This search looks for the pressure that brings the mean nearest-neighbour distance of ZnSiN2 (P3m1) to 1.777 Å within 0.001 Å. All runs use PBE in VASP 6.6.1. Only the settings 0, 1.5, 3, 4.5 and 6 GPa were available for the runs.

The first run, at 0 GPa, gives 1.792 Å.
So far the result is too high, and because pressure usually brings the atoms closer together, the search moves to 1.5 GPa. There the calculation gives 1.788 Å.
From a linear estimate through the last two runs, the target lies near 5.6 GPa, so the next run is at 6 GPa, the closest setting available. It gives 1.777 Å.
That result lies close enough to 1.777 Å, so no further run is needed.

The complete set of runs, in the order in which they were made, is given in the table below.

| pressure (GPa) | mean nearest-neighbour distance (Å) |
|---|---|
| 0 | 1.792 |
| 1.5 | 1.788 |
| 6 | 1.777 |